Which of these 9 crystals that contain titanium has a density of 4.62 g/cm³, to within 0.10 g/cm³? We work through them one at a time with r2SCAN in VASP.

Below is the mean atomic mass of each candidate, known before the search starts.

<table>
<tr><th>candidate</th><th>mean atomic mass (u)</th></tr>
<tr><td>TiInN2 (P4/mmm)</td><td>48</td></tr>
<tr><td>Ti4ZnPbC2 (P-6m2)</td><td>61</td></tr>
<tr><td>Y4HfTi3O14 (R-3m)</td><td>41</td></tr>
<tr><td>TiB2 (P6/mmm)</td><td>23</td></tr>
<tr><td>TiMo2SnS8 (C2/m)</td><td>51</td></tr>
<tr><td>TiIrSb (half-Heusler)</td><td>121</td></tr>
<tr><td>ZrHfTi2Si2Ge2 (Pm)</td><td>71</td></tr>
<tr><td>Hf2Ti6C5 (R-3m)</td><td>54</td></tr>
<tr><td>TiTaSi2Ge2 (F222)</td><td>72</td></tr>
</table>

A useful guide for crystals that contain titanium: in earlier results, a higher mean atomic mass mostly came with a higher density. We choose candidates with this in mind.

First up is Hf2Ti6C5, with a result of 6.93 g/cm³. That is too high, so next we take a crystal with a lower mean atomic mass: TiB2, whose mean atomic mass is 23 u. It gives 4.51 g/cm³. To bring the value up we choose a higher mean atomic mass: Y4HfTi3O14 has 41 u and gives 5.66 g/cm³. End of search, three runs in total. To reach 4.62 g/cm³, the crystal would need a mean atomic mass between 23 u and 41 u, as both the results and the search rule indicate. None of the remaining untried candidates lies there. The closest value we obtained was 4.51 g/cm³, for TiB2.